### Matching a desired transverse speed of sound among crystals of three elements

This search aims to find which of 11 crystals of three elements reaches a transverse speed of sound of 4.6 km/s, to within 0.1 km/s. The calculations use PET-OMAD-S in UPET 0.3.1, one crystal after another. The table below lists the mean atomic mass of each candidate, which is already known.

```
candidate  structure  mean atomic mass (u)
TiTaCu2         Pmmm                 88.98
GaPt6Bi       P4/mmm                181.15
ZrWN          P4/nmm                 96.36
BaW2O6         P-31m                 66.78
VW3N4          P-6m2                 82.31
WMoO6         P4/mmm                 46.97
LiInTe2        I-42d                 94.24
RhSb2Se8         P-1                 88.93
Ta4AsP3           C2                111.46
TaCo2Ir       P4/mmm                122.76
ScIn3N4        Pm-3m                 55.68
```

In earlier calculations on crystals of three elements, a higher mean atomic mass has mostly been accompanied by a lower transverse speed of sound, which gives the search a sensible direction.

For RhSb2Se8, the first crystal tried, the result is 1.8 km/s. That is too low, so the next candidate should have a lower mean atomic mass: ScIn3N4, with 55.68 u. It gives 3.8 km/s. The result falls short, which calls for a crystal with a lower mean atomic mass. The choice falls on WMoO6, at 46.97 u, and the calculation gives 4.6 km/s. This result is close enough to the target of 4.6 km/s, which makes this crystal the one sought.